Finding the biaxial strain in the (0001) plane at which TaS2 (R3m) reaches the wanted mean nearest-neighbour distance

The task is to find the biaxial strain in the (0001) plane giving TaS2 (R3m) a mean nearest-neighbour distance of 2.4954 Å, to within 0.0020 Å. Runs are done with optB88-vdW in VASP. At present, runs can be done only at -2, -1, 0, +1 and +2 %.

The first result, at +2 %, is 2.5036 Å. The value so far is too high. Since stretching a crystal usually moves its atoms apart, the next run used +1 %, which gave 2.4948 Å. This is within tolerance of the target, so the search ends.